Finding the biaxial strain in the (0001) plane that gives TaNbAg2O6 (R3) the wanted band gap

So, for TaNbAg2O6 (R3), we're looking for the biaxial strain in the (0001) plane where the band gap comes out at 1.936 eV, within 0.008 eV. Each run is a PBE calculation in CP2K 2026.2. One thing to keep in mind is that the structures were relaxed beforehand with a different method, PBEsol. Here the choice is fixed in advance: a run is possible at 0, +1.2, +2.4 and +3.6 % and at no other setting.

Our first run is at 0 %, and it returns 1.678 eV.
Look at where we started: an end of the range, and the value was already too low. Only one direction is left, so we go to +1.2 %, which gives 1.806 eV.
From a linear estimate based on the last two runs, the target should be near +2.4 %, so the next run is at +2.4 %, the nearest available, giving 1.914 eV.
We moved toward the target but fell short. Continuing in the same direction to +3.6 % gives 1.934 eV.
Here the result is inside the tolerance, and the search is done after four runs.